**Searching among crystals that contain aluminium for a wanted electronic permittivity**

Among 11 crystals that contain aluminium, one with an electronic permittivity of 4.842 is wanted. Results within 0.200 count as a match. The electronic permittivity comes from PBE calculations in VASP 6.6.1, done for one candidate after another.

We begin with known values. The following table gives the minimum direct gap of each candidate from earlier calculations.

| candidate | structure | minimum direct gap (eV) |
|---|---|---|
| Ca2TaAlO6 | P4/mmm | 2.31 |
| Al3Ga2As2P3 | Imm2 | 1.63 |
| AlGaAg2O4 | P-3m1 | 2.08 |
| HfAl2GeO6 | P4/mmm | 2.46 |
| ScAl5N6 | R3 | 3.85 |
| AlCl3 | R-3c | 3.20 |
| ScAlGa2N4 | R3m | 1.97 |
| Al2GaInN4 | P-42m | 1.77 |
| Sc2Al3GaN6 | C2/m | 1.77 |
| LaAlO3 | R-3c | 4.09 |
| ScAlO3 | R3m | 4.34 |

We use a trend to guide the search. For crystals that contain aluminium, earlier results link a larger minimum direct gap to a lower electronic permittivity in most cases.

1. The search begins with HfAl2GeO6. Its electronic permittivity is 6.946.
2. The value lies above the target. A crystal with a larger minimum direct gap is therefore next. This is ScAl5N6, at 3.85 eV. The result is 5.009.

The target of 4.842 is met within the tolerance. The search over crystals took two runs.